The question is at which biaxial strain in the plane normal to [001] the minimum direct gap of MgS (rock salt) reaches 4.80 eV, within 0.01 eV. Calculations with r2SCAN in the unnamed code answer it. Runs are available only at -3, -2.5, -2, -0.5 and 0 %.

Run one is at 0 % and gives 4.64 eV.

The starting setting was the most extreme one available. Its value fell short of the target. Settings on the far side do not exist, so the search moved the other way. With −0.5 %, the value is 4.68 eV.

From a straight line through the last two runs, the target lies at about −2.00 %. At −2 %, the nearest setting, the result is 4.80 eV.

This is within the tolerance of the target, so the search stops.